Search over biaxial strain in the (001) plane for the mean nearest-neighbour distance of NbNi3 (I4/mmm)

Goal: find the biaxial strain in the (001) plane at which the mean nearest-neighbour distance of NbNi3 (I4/mmm) reaches 2.570 Å, within 0.004 Å. Calculations with PBEsol in Quantum ESPRESSO 7.5. Runs are possible only at -1.5, -0.75, 0, +0.75 and +1.5 %.

The first calculation, at -0.75 %, returns 2.519 Å.

Current result: too low. Because stretching a crystal usually moves its atoms apart, 0 % is the setting to try next. The run gives 2.538 Å.

The last two runs put the target at about +1.26 % on a straight line. The closest setting, +1.5 %, gives 2.573 Å.

This is within tolerance of the target, so the search ends.